# Choosing the pressure that gives KZnF3 (cubic perovskite) a target Poisson's ratio

For KZnF3 (cubic perovskite), we look for the pressure at which the Poisson's ratio comes to 0.322, allowing a deviation of 0.002. Each run uses PBEsol in VASP. Calculations are available only at the following settings: 0, 3, 6 and 12 GPa.

At 0 GPa, the first result is 0.303. Here the first result is too low, and it came from an extreme setting. That leaves settings on one side only. Taking 3 GPa next, we obtain 0.314.

Next, a straight line through the two latest points suggests about 5.2 GPa. The nearest available choice, 6 GPa, yields 0.323. Since this result is within the tolerance of the target, no further run is needed.